I searched 10 crystals that contain magnesium for a bulk modulus of 31.38 GPa, allowing 4.00 GPa. The calculations were made with PET-OMAD-S in UPET 0.3.1, one candidate after another.

Earlier calculations provide the volume per atom for all of the candidates, which I list here.

<table>
<tr><th>candidate</th><th>structure</th><th>volume per atom (Å³)</th></tr>
<tr><td>MgAg2SnSe4</td><td>I-42m</td><td>26.7</td></tr>
<tr><td>Mg3BeSe4</td><td>P-43m</td><td>23.5</td></tr>
<tr><td>MgNi3C</td><td>Pm-3m</td><td>10.7</td></tr>
<tr><td>Mg4CuBi2Sb3</td><td>Pm</td><td>28.7</td></tr>
<tr><td>MgCdO2</td><td>P4/mmm</td><td>11.6</td></tr>
<tr><td>MgHg3Se2S2</td><td>P3m1</td><td>26.4</td></tr>
<tr><td>BaMg2P2</td><td>P-3m1</td><td>24.6</td></tr>
<tr><td>Mg2Cd4Se5S</td><td>P3m1</td><td>26.9</td></tr>
<tr><td>Mg2GePBr3</td><td>P4/mmm</td><td>22.9</td></tr>
<tr><td>Mg5TeS4</td><td>I4/m</td><td>19.1</td></tr>
</table>

To choose the next candidate, I relied on earlier results for crystals that contain magnesium: those with a larger volume per atom mostly show a lower bulk modulus.

Starting with MgNi3C, I obtained a bulk modulus of 183.77 GPa. The result being too high, the next candidate was Mg4CuBi2Sb3, which has a larger volume per atom (28.7 Å³). It gave 31.63 GPa. That result identifies the crystal I was looking for, and no further candidates were examined.